The question here is at which share of Si replaced by Hf the lattice parameter a of SiO2 (rutile) reaches 4.476 Å, within 0.030 Å. We answer it with MACE-MPA-0 calculations in MACE. The available settings for this search are 0, 25, 50, 75 and 100 %, so the answer has to be taken from these alone.

A first calculation at 75 % gives a value of 4.704 Å. The first value is too high. A run at 100 % is needed to establish the direction, and it gives 4.868 Å. Drawing a straight line through the two most recent points gives roughly 40 % for the target. The closest setting we can use is 50 %, and it yields 4.536 Å. The direction was right and the step too short. A run further on, at 0 %, gives 4.250 Å. The target lies between the results at 0 % and 50 %, so the next run is at 25 %, between them. It gives 4.389 Å. The target of 4.476 Å lies between the results for 25 % and 50 %. These are neighbouring settings, and neither is within the tolerance, so the search stops without a match. Of the two, 50 % is closer, at 4.536 Å. Drawing a straight line between the results, the target would be reached at about 40 %.